The task is to find, among 11 films with (11-20) faces, a crystal whose ionisation energy is 4.72 eV within 0.10 eV. Calculations with r2SCAN in the unnamed plane-wave code treat one candidate after another. For each candidate, the band gap is already known from previous calculations:

```
candidate        crystal structure             film  band gap (eV)
BaAgP(11-20)              P6_3/mmc            4.4 Å          0.995
LiTaO3(11-20)                  R3c            7.8 Å          3.599
CaClF(11-20)              P6_3/mmc            9.8 Å          5.743
RbGaSbH(11-20)                P3m1           10.9 Å          1.693
AlGaPN(11-20)                  R3m            8.6 Å          0.449
GeSn(11-20)                   P3m1  8.6 Å, H-capped          0.759
SiGe3Sn2(11-20)               P3m1  8.4 Å, H-capped          1.192
GaInSbN(11-20)                 R3m            3.9 Å          1.747
GaInS3(11-20)                  R3c            9.5 Å          1.502
MgCdTe2(11-20)                P3m1            6.9 Å          2.639
SrBi2O6(11-20)               P-31m           11.1 Å          1.317
```

For films with (11-20) faces, previous calculations show a trend: the band gap and the ionisation energy mostly rise together. A larger band gap therefore suggests a higher ionisation energy.

For LiTaO3(11-20), calculated first, the result is 7.33 eV.

The result is above the target. We turn to AlGaPN(11-20), whose band gap is smaller at 0.449 eV, and obtain 4.82 eV.

That settles the search: this crystal is the one wanted.